### Ionisation energy of MoSe2 (P6_3/mmc) as a function of number of layers

At which number of layers does MoSe2 (P6_3/mmc) attain an ionisation energy of 5.31 eV, to within 0.02 eV? This was determined from rVV10 calculations performed with Quantum ESPRESSO. Calculations are available only at the following settings: 1, 2, 3 and 4 layers.

The search started at 1 layer with a result of 5.54 eV. A value above the target at the limiting setting restricted the search to the settings on the opposite side. Accordingly, 3 layers was chosen for the second run, and it gave 5.25 eV. Because the target lies between the values at 1 layer and 3 layers, an intermediate setting, 2 layers, was tried. It gives 5.32 eV. The tolerance is thus satisfied, and the search terminates after three runs.

The table below summarizes all runs described above, in chronological order.

```
layers	ionisation energy (eV)
1	5.54
3	5.25
2	5.32
```